## Finding the biaxial strain in the (001) plane that gives Hf2Ni3Si4 (Cmce) a chosen mean nearest-neighbour distance

The question is which biaxial strain in the (001) plane brings the mean nearest-neighbour distance of Hf2Ni3Si4 (Cmce) to 2.4120 Å, within 0.0004 Å. Runs with PBEsol in VASP are used to find it. The available runs cover the settings 0, +1, +2 and +3 %. No other setting can be run.

A first calculation is made at 0 %. It yields 2.3978 Å.

It is known that stretching a crystal usually moves its atoms apart. With the current value too low, this fixes the side on which the next setting lies. The run at +1 % gave 2.4057 Å.

Drawing a straight line through the last two points places the target near +1.8 %. At +2 %, the nearest setting, the result is 2.4109 Å.

The result moved toward the target without reaching it. A run further along, at +3 %, gives 2.4127 Å.

The search ends without a setting that meets the target. The results for the neighbouring settings +2 % and +3 % enclose the target of 2.4120 Å. Both lie outside the tolerance. The better of the two is +3 %, which gives 2.4127 Å. Interpolating linearly between them gives about +2.6 % for the target.

The table below lists every run described above, in the order in which it was made.

\begin{tabular}{lr}
\hline
strain (\%) & mean nearest-neighbour distance (Å) \\
\hline
0 & 2.3978 \\
1 & 2.4057 \\
2 & 2.4109 \\
3 & 2.4127 \\
\hline
\end{tabular}